Locating a desired longitudinal speed of sound among crystals of space group C2/c

Among 9 crystals of space group C2/c, we searched for one with a longitudinal speed of sound of 6.6 km/s, within 0.2 km/s, calculating the longitudinal speed of sound with PET-OMat-S in UPET for one candidate at a time. The mean nearest-neighbour distance of each candidate, known from earlier calculations, is listed below.

| candidate | mean nearest-neighbour distance (Å) |
|---|---|
| RbFeTe2 | 2.8421 |
| CsFeTe2 | 2.8813 |
| V2S5 | 2.1896 |
| Ta3NbN4 | 2.2136 |
| FeAs4 | 2.3460 |
| YIn2N3 | 2.3404 |
| KFeTe2 | 2.8028 |
| PdAs2 | 2.4632 |
| Na3BSe3 | 2.4012 |

Candidates were chosen according to earlier findings for crystals of space group C2/c, in which a larger mean nearest-neighbour distance mostly accompanied a lower longitudinal speed of sound.

We began with Na3BSe3, which gave 3.1 km/s.

The value lay below the target, and the search moved to a smaller mean nearest-neighbour distance. The candidate Ta3NbN4, with a mean nearest-neighbour distance of 2.2136 Å, gave 6.6 km/s.

The result met the target of 6.6 km/s within the tolerance, and this crystal was taken as the one sought.